Goal: find the biaxial strain in the (0001) plane that brings the volume per atom of Ge (P6_3/mmc) to 22.36 Å³ within 0.08 Å³, using rSCAN calculations in VASP. For this check, calculations are possible at -4.5, -3, -1.5 and 0 % only, and I cannot add intermediate settings.

The first run, at 0 %, gives 22.96 Å³. The value so far is too high. Since stretching a crystal usually gives it more volume, I moved to -3 %, which gave 21.81 Å³. From the last two runs, a linear estimate points to about -1.6 %, so I chose -1.5 % as the nearest available setting. It gives 22.38 Å³. That is within tolerance, so I stopped there.